**Worked example: a target effective electron mass among crystals that contain indium**

Task: search 14 crystals that contain indium for an effective electron mass of 0.193 mₑ within 0.010 mₑ, running PBE+D3(BJ) in GPAW for one candidate at a time. From earlier calculations, the candidates have the following values of minimum direct gap.

| candidate | structure | minimum direct gap (eV) |
|---|---|---|
| AlInO3 | P6_3/mmc | 2.6 |
| LaInTe3 | P3m1 | 0.7 |
| Al2GaIn9Te3Se9 | P31m | 0.5 |
| Ga7InSe8 | P3m1 | 0.7 |
| Ga7InS8 | P3m1 | 1.3 |
| In2PBr | R3m | 1.2 |
| GaInS2 | R3m | 0.9 |
| Ga3InTe2Se2 | P3m1 | 0.4 |
| GaInSeS | P6_3mc | 0.6 |
| Ga2In6Se5S3 | P3m1 | 0.5 |
| In2PI | R3m | 1.2 |
| In2NCl | Pmn2_1 | 1.2 |
| Ga3InSeS3 | P3m1 | 1.1 |
| Al3InSb2As2 | P-4m2 | 0.9 |

For crystals that contain indium, earlier results show that those with a larger minimum direct gap mostly have a larger effective electron mass, so the choice follows minimum direct gap.

The first candidate is AlInO3, with an effective electron mass of 0.270 mₑ. To bring the value down, we choose a smaller minimum direct gap. Ga7InS8 has 1.3 eV and gives 0.189 mₑ. This is the crystal sought, found after two runs.